### Which of the films that contain magnesium reaches a target surface energy

Which of 14 films that contain magnesium has a surface energy of 0.9 J/m², within 0.1 J/m²? The surface energy is calculated for one candidate at a time, with LDA in VASP 6.6.1. Earlier calculations give the mean nearest-neighbour distance for every candidate, as shown in the table.

| candidate | crystal structure | film | mean nearest-neighbour distance (Å) |
|---|---|---|---|
| MgCuO2(001) | I4_1/amd | 9.1 Å | 2.00 |
| MgSiO3(001) | Pnma | 7.1 Å | 1.80 |
| MgGeN2(100) | Pna2_1 | 13.7 Å | 1.86 |
| Mg3Sn(0001) | P6_3/mmc | 5.1 Å | 3.08 |
| Mg3ZnS4(110) | P4/mmm | 7.6 Å | 2.47 |
| MgZn2CdO4(11-20) | P3m1 | 6.5 Å | 1.92 |
| Mg2PtSi(10-10) | P6_3/mmc | 3.7 Å | 2.37 |
| MgSn2Br6(10-10) | P-31m | 6.1 Å | 2.67 |
| MgZn4S5(11-20) | R3m | 7.6 Å | 2.26 |
| MgS(10-10) | P6_3mc | 6.9 Å | 2.35 |
| Mg4Se3S(11-20) | R3m | 8.2 Å | 2.45 |
| MgTiB4(11-20) | P6/mmm | 7.5 Å | 1.90 |
| MgSnSeS(11-20) | R3m | 5.9 Å | 2.54 |
| LaMgSi(110) | I4_1md | 4.6 Å | 2.70 |

The choice here is guided by earlier results for films that contain magnesium: a larger mean nearest-neighbour distance mostly comes with a lower surface energy.

The first candidate is MgSnSeS(11-20), and its surface energy comes out as 0.5 J/m². This is too low, so a crystal with a smaller mean nearest-neighbour distance is tried next: Mg2PtSi(10-10), whose mean nearest-neighbour distance is 2.37 Å. It gives 1.5 J/m². Next comes Mg3ZnS4(110), whose mean nearest-neighbour distance of 2.47 Å is closest to the linear estimate of 2.47 Å. Its result is 0.5 J/m². A linear estimate based on the last two results points to a mean nearest-neighbour distance of about 2.43 Å, and Mg4Se3S(11-20), the nearest remaining candidate at 2.45 Å, yields 0.6 J/m². No match was found. The expected mean nearest-neighbour distance lies between 2.37 Å and 2.45 Å, based on the results collected and on the rule that steered the search. None of the candidates not yet tried falls inside this interval. The one that came closest was Mg4Se3S(11-20), with 0.6 J/m².